The search looks among 9 crystals that contain titanium for one with a density of 8.0 g/cm³, within 0.2 g/cm³. Each candidate is calculated in turn with PET-OMat-S in UPET.

For all candidates, the mean atomic mass is known in advance. The values are as follows.

\begin{tabular}{lrr}
\hline
candidate & structure & mean atomic mass (u) \\
\hline
TiVW2N2 & C222 & 82 \\
Ti2Ta2Al5Ni & P4mm & 65 \\
TiNiSi4 & F222 & 36 \\
HfTi2VN4 & P2/m & 48 \\
Zr3TiRe8 & P3m1 & 151 \\
BaTi2SnO6 & P4/mmm & 45 \\
TiTa2NbO8 & Immm & 53 \\
ZrTiTa2Si4 & Pmm2 & 77 \\
TiGe & P2\_13 & 60 \\
\hline
\end{tabular}

In crystals that contain titanium, the mean atomic mass and the density mostly rise together, as earlier results show. Those with a higher mean atomic mass thus tend to have a higher density. This guided the search.

TiGe is calculated first. Its density comes out as 6.1 g/cm³.

This lies below the target. A higher mean atomic mass is needed. TiVW2N2 has 82 u and gives 11.5 g/cm³.

A linear estimate from the last two results gives a mean atomic mass of about 68 u. The closest remaining crystal is Ti2Ta2Al5Ni, at 65 u. Its result is 6.9 g/cm³.

From the last two results, a linear estimate gives a mean atomic mass of about 69 u. The next candidate is ZrTiTa2Si4, with 77 u. It gives 7.8 g/cm³.

This crystal is the one sought. The search needed four runs in total.